Target: a volume per atom of 9.301 Å³ for NbAlO4 (P2_1/c), within 0.020 Å³. The setting varied is pressure, and each run uses PW91 in VASP. Calculations are restricted to 0, 3, 6 and 9 GPa, with no values in between.

The search starts at 0 GPa, which gives 9.626 Å³. Current value: too high. As pressure lowers the volume per atom, the search turns to 6 GPa, which returns 9.397 Å³. Drawing a straight line through the last two results gives about 8.5 GPa, so the next run is at 9 GPa, the nearest setting. It gives 9.293 Å³. That is close enough to 9.301 Å³, and the search finishes here.